Tuning the density of VO2 (rutile) by pressure

At what pressure would the density of VO2 (rutile) reach 4.68 g/cm³, within 0.01 g/cm³? Calculations with r2SCAN in the unnamed code were used to find out. Only a fixed set of settings was available for the simulations: -2, -1, 0, 7, 15, 30, 50, 75 and 100 GPa.

The initial run was made at 0 GPa and gave 4.72 g/cm³.

With the current value too high, the search drew on a basic fact: pressure raises the density. Following it, the next run was made at -2 GPa and gave 4.68 g/cm³.

That settled it. The result lay within the tolerance, and two runs had been enough.